**Finding the biaxial strain in the (100) plane at which WMoSe2S2 (Cm) reaches a wanted in-plane stress**

Using VASP with r2SCAN+D3(BJ), we search for the biaxial strain in the (100) plane at which the in-plane stress of WMoSe2S2 (Cm) equals −1.973 GPa, allowing 0.400 GPa. Runs can be performed at -1.5, -0.75, +0.75 and +1.5 %, but not at any intermediate setting.

At −1.5 %, the first result is −4.131 GPa. The value we have is too low, and more stretching needs more tensile stress. This places the next run at −0.75 %, which returns −2.011 GPa. This lies within the tolerance, which completes the search.